At which biaxial strain in the (10-10) plane does the lattice thermal conductivity at 300 K of B (R-3m) reach 118.1 W/(m K), within 0.6 W/(m K)? We answer this with PBEsol calculations in VASP. The workflow accepts only -2.4, -1.6, -0.8 and 0 % as settings, so the answer has to come from this list.

Our first run uses 0 % and returns 114.1 W/(m K). Our first run sits at an extreme setting, and its value comes out too low. Only settings on one side remain, so we try −0.8 % next, which gives 118.4 W/(m K). This meets the target of 118.1 W/(m K) within the tolerance, which ends the search after two runs.